At which biaxial strain in the (110) plane does Si2Sn (I-4m2) reach a density of 3.981 g/cm³, within 0.007 g/cm³? This is answered with PET-MAD-S 1.6 calculations in UPET. Only the settings -1.6, -0.8, 0, +0.8 and +1.6 % are available for calculation.

A first calculation at 0 % gives 3.917 g/cm³. The last result was too low. The relevant physical fact is that stretching a crystal usually lowers its density. Accordingly, -1.6 % was chosen next. This run gave 3.985 g/cm³. The target is met within the tolerance. The search ends with this run.